Calculations with PBEsol, carried out in VASP, are used to find the strain along [001] under uniaxial stress that brings the density of CoSi (P2_13) to 6.850 g/cm³, within 0.004 g/cm³. Calculations are available only at the following settings: -3, -2, -1 and 0 %.

At −2 %, the starting point, the result is 6.909 g/cm³.

So far the result is too high, and stretching a crystal usually lowers its density. The search therefore moves to 0 %, which gives 6.849 g/cm³. After two runs, the setting 0 % meets the target of 6.850 g/cm³ with a result of 6.849 g/cm³.